### LaScSi2O7 (C2): choosing the share of O replaced by N to obtain a given lattice parameter a

For LaScSi2O7 (C2), the aim is a lattice parameter a of 6.984 Å, within 0.002 Å, and the quantity to be varied is the share of O replaced by N. The calculations were carried out at the MACE-MPA-0 level in MACE 0.3.16. Calculations are, however, available only at 0, 4.76, 7.14 and 14.29 %, so the answer must be drawn from these settings alone.

A first calculation at 14.29 % produces 6.998 Å.

At the extreme setting tried first, the value came out too high. This leaves only the settings on one side of it, and of these 4.76 % is the next to be tried, yielding 6.983 Å. As this is within the tolerance of the target, the search is complete, having required two runs in all.